Screening crystals of four elements for a given value of maximum zone-centre phonon frequency without LO shift

The task is to find, among 11 crystals of four elements, a crystal whose maximum zone-centre phonon frequency without LO shift lies within 20.0 cm⁻¹ of 478.1 cm⁻¹. Candidates are calculated one after the other with LDA in VASP 6.6.1.

Earlier calculations provide the bulk modulus for every candidate, as listed in the table.

<table>
<tr><th>candidate</th><th>bulk modulus (GPa)</th></tr>
<tr><td>Ga3SbAsP (P3m1)</td><td>70.28</td></tr>
<tr><td>TiSnPb2O6 (P4/mmm)</td><td>190.48</td></tr>
<tr><td>ZrHfNi2Sn2 (R3m)</td><td>147.35</td></tr>
<tr><td>Al3Ga3As5P (P3m1)</td><td>77.51</td></tr>
<tr><td>CdHgSeS (R3m)</td><td>61.96</td></tr>
<tr><td>Sr2ZrPbO6 (P4/mmm)</td><td>158.41</td></tr>
<tr><td>AlGaIn2Sb4 (Pmm2)</td><td>51.00</td></tr>
<tr><td>AlNiWMo (F-43m)</td><td>239.86</td></tr>
<tr><td>Ca2ZrPbO6 (P4/mmm)</td><td>160.78</td></tr>
<tr><td>LiHf2BiO6 (Fm-3m)</td><td>191.27</td></tr>
<tr><td>AlInBiP (Pm)</td><td>56.16</td></tr>
</table>

Among crystals of four elements, a higher bulk modulus has mostly gone with a higher maximum zone-centre phonon frequency without LO shift in earlier results, and the search uses this as a guide.

The first candidate is ZrHfNi2Sn2, and its maximum zone-centre phonon frequency without LO shift comes out as 239.6 cm⁻¹. This is below the target, and LiHf2BiO6 is chosen next for its higher bulk modulus of 191.27 GPa. It yields 933.1 cm⁻¹. The last two results, joined by a straight line, point to a bulk modulus of about 162.45 GPa. Running Ca2ZrPbO6 (160.78 GPa), the nearest remaining, gives 838.3 cm⁻¹. With the value too high, a candidate with a lower bulk modulus follows. Sr2ZrPbO6, whose bulk modulus is 158.41 GPa, gives 806.1 cm⁻¹. For reference, the bulk modulus sought lies in the interval from 147.35 GPa to 158.41 GPa, as follows from the results so far and the rule used to choose candidates. The untried candidates all lie outside this interval. The search therefore closes without a match, and the closest computed value is 239.6 cm⁻¹, for ZrHfNi2Sn2.